**Na2HgO2 (I4/mmm): adjusting strain along [100] under uniaxial stress to reach a required minimum direct gap**

Problem: determine the strain along [100] under uniaxial stress that gives Na2HgO2 (I4/mmm) a minimum direct gap of 1.796 eV ± 0.006 eV. Method: PBEsol, as run in FLEUR. Only the settings -1.5, -1, -0.5 and 0 % can be computed.

At 0 %, the starting point, the result is 1.809 eV. An extreme setting was used first, and the value it produced is above the target. Because no setting lies further out, the search proceeds inward to -1 %, which gives 1.752 eV. With the target enclosed by the runs at -1 % and 0 %, we run at -0.5 %, which lies between them, and obtain 1.781 eV. Neither -0.5 % nor 0 % gives a result within the tolerance, although these neighbouring settings bracket the target of 1.796 eV. Of the two, 0 % is closer, with 1.809 eV. Interpolating linearly between them gives about -0.23 % for the target.